Calculations with MACE-MPA-0 in MACE were made one candidate at a time to find which of 16 crystals of four elements had a density of 5.8 g/cm³, with a tolerance of 0.2 g/cm³. Before the search, the mean atomic mass of every candidate was available. These values are listed in the table that follows.

```
candidate,mean atomic mass (u)
Y2PBr2Cl (P4/mmm),67.3
CdHg2Se2S (Imm2),117.3
Ti2Nb2MoC5 (R-3m),43.8
ZnPb2Se2S (Cm),111.6
CaMgV2P4 (P4/mmm),36.3
MgZnCd2O4 (Pm),47.3
In6Te2C3S (Cm),84.4
Y3Al3Ni2Pd (P-6),63.5
Li3SbAs2O6 (C2/m),32.4
Mn2In3Rh2Sb (Pm),97.7
Co3Pd3Si2Ge (P-6),69.4
CaCdSn2O6 (R3),48.6
Ca4SeS3O12 (Pm),26.4
Al4InSb4P (I-4),74.1
Sc4Se2SO3 (C2),41.8
NaLaPb2O6 (I-42m),67.2
```

Among crystals of four elements, a higher mean atomic mass had mostly gone with a higher density in earlier results. The choice of candidates followed this trend.

For Ca4SeS3O12, the first candidate, the density was 3.0 g/cm³.

This was too low, so a crystal with a higher mean atomic mass was taken next: Y2PBr2Cl, whose mean atomic mass was 67.3 u. It gave 3.8 g/cm³.

The value lay below the target. The next candidate therefore had a higher mean atomic mass: Mn2In3Rh2Sb, with 97.7 u, which gave 8.8 g/cm³.

A linear estimate from the last two results placed the target near a mean atomic mass of 79.5 u. The closest remaining candidate was In6Te2C3S, with 84.4 u, which gave 5.8 g/cm³.

It was thus the crystal that had been looked for, with a result matching the target of 5.8 g/cm³.